The task is to find the pressure at which the elastic constant C44 of YB2 (P6/mmm) reaches 162.79 GPa, within 2.00 GPa. This is determined by calculations with PET-OMAD-S in UPET 0.3.1. Settings other than 0, 4, 8 and 12 GPa cannot be run.

At 0 GPa, the calculated value is 153.88 GPa. Because the first run was made at an end setting and gave a value below the target, the search can continue on one side only. The next run uses 4 GPa and gives 162.17 GPa. At 4 GPa, the value of 162.17 GPa meets the target. No further runs are needed.